At which share of Ag replaced by Cu does the lattice parameter c of InAgS2 (Ama2) come to 11.4845 Å, within 0.0100 Å? Calculations with PBEsol in CP2K are used to answer this. Only the following settings can be computed: 0, 25, 50, 75 and 100 %.

The search begins at 50 %, which gives 11.4326 Å. The result lies below the target. With only one run the trend is unknown, so 25 % is tried next and gives 11.4805 Å. This run is within the tolerance. No further settings are tried.